### Strain along [110] under uniaxial stress required for a target uniaxial stress in CsPbIBr2 (P4/mmm)

Calculations with PBEsol in VASP are used to find the strain along [110] under uniaxial stress at which CsPbIBr2 (P4/mmm) has a uniaxial stress of -0.13 GPa, within 0.03 GPa. Runs are restricted to -1.6, -0.8, +0.8 and +1.6 %.

A value of -0.28 GPa results from the initial run at -1.6 %.

Because more stretching needs more tensile stress, and the value so far is too low, the search was moved to -0.8 %. A value of -0.14 GPa was found.

With this, -0.13 GPa is reached within the tolerance, and no further setting is tried.